Reaching a target volume per atom for MgCd2SnO4 (Pmm2) by adjusting the biaxial strain in the (001) plane

Which biaxial strain in the (001) plane gives MgCd2SnO4 (Pmm2) a volume per atom of 16.295 Å³? We accept any result within 0.010 Å³. To find out, we run PBE calculations in Quantum ESPRESSO. Only the following settings can be chosen for a run: -1.6, -0.8, 0, +0.8 and +1.6 %.

Let us start with 0 %. The result is 16.404 Å³. The current value is too high. Here the physics helps, since stretching a crystal usually gives it more volume. The next setting is therefore -0.8 %. It gives 16.350 Å³. Let us use a straight line through the last two results. It suggests about -1.61 %. The closest setting we can run is -1.6 %. The result there is 16.289 Å³. This result is within the tolerance. No more runs are needed.